### Adjustment of the density of TiW2 (Cmmm) by variation of the biaxial strain in the (001) plane

It is to be determined at which biaxial strain in the (001) plane a density of 14.29 g/cm³ ± 0.02 g/cm³ is obtained for TiW2 (Cmmm). PBE calculations are run in VASP for this. Only the settings -1.5, -0.75, 0, +0.75 and +1.5 % can be used for the runs.

A first run at -0.75 % gives 14.38 g/cm³. Because stretching a crystal usually lowers its density, a value that is too high indicates on which side the next setting should lie. The setting +0.75 % was taken and yielded 14.19 g/cm³. A straight line through the last two runs reaches the target at about -0.04 %. The nearest available setting, 0 %, gives 14.28 g/cm³. Since the tolerance is satisfied, the search stops at this point, after three runs.